### Biaxial strain in the (001) plane and the density of ZnHg3TeSe2S (Pm)

For ZnHg3TeSe2S (Pm), the biaxial strain in the (001) plane is varied until the density reaches 7.30 g/cm³, within 0.02 g/cm³. Each value comes from PBEsol in Quantum ESPRESSO. Only the settings -2, -1, 0, +1 and +2 % are available for runs.

A first run at 0 % yields 7.38 g/cm³. The current result is too high, and stretching a crystal usually lowers its density. The search therefore moves to +2 % and obtains 7.23 g/cm³. A straight line through the last two runs reaches the target at about +1.1 %. The nearest available setting is +1 %, which gives 7.30 g/cm³. The result lies within the tolerance, and the search ends after three runs.